The aim here is to find the pressure at which LiV4BiO12 (P-1) has a lattice parameter b of 6.6951 Å to within 0.0200 Å. We address this with PBEsol in VASP. Runs are available at 0, 2.5, 5, 7.5 and 10 GPa and at no other settings.

At 0 GPa, the starting point, the result is 6.8943 Å. The value so far is too high. Since pressure usually shortens the lattice parameters, the next run moved to 5 GPa, which gave 6.6920 Å. That result lies within the tolerance, and no further runs were needed. The search took two runs in total. If we interpolate between the calculated points, a value of exactly 6.6951 Å corresponds to about 4.92 GPa.